**The density of crystals with the zinc-blende structure: locating a crystal with a wanted value**

The question is which of 16 crystals with the zinc-blende structure has a density of 5.439 g/cm³, within 0.200 g/cm³. It is answered by calculating the density of the candidates one by one, with PBEsol in VASP.

The table below gives the known mean atomic mass of all candidates.

```
candidate	mean atomic mass (u)
SbP	76.37
TiO	31.93
CaO	28.04
ZnS	48.72
InGe	93.72
CdTe	120.00
MgTe	75.95
GaIn	92.27
MoSe	87.46
BeSe	43.99
LiF	12.97
BBi	109.89
CsCl	84.18
TiGe	60.25
GdO	86.62
GaGe	71.18
```

From earlier results it is known that, for crystals with the zinc-blende structure, the density is mostly higher when the mean atomic mass is higher. This rule, which is limited to crystals with the zinc-blende structure, is followed here.

The search is started with BBi. Its density comes out as 8.998 g/cm³.

The value is too high. The next candidate is therefore ZnS, whose mean atomic mass of 48.72 u is lower, and 4.198 g/cm³ is found for it.

From the last two results, a straight line suggests a mean atomic mass of about 64.53 u. The candidate closest to this is TiGe, with 60.25 u, and a value of 4.191 g/cm³ is found.

With TiGe, the search has moved away from the target, contrary to the rule of thumb. Mean atomic mass is thus only a rough guide, and further candidates are tried. A higher mean atomic mass should bring the value up, so CsCl is chosen, with 84.18 u. Its result is 2.489 g/cm³.

The rule of thumb does not hold for CsCl: its result has moved away from the target. Other factors besides mean atomic mass must play a part, and the search is continued. A higher mean atomic mass should bring the value up, so InGe is chosen, with 93.72 u. Its result is 5.428 g/cm³.

The target, 5.439 g/cm³, is met within the tolerance, so the search ends with this crystal after five runs.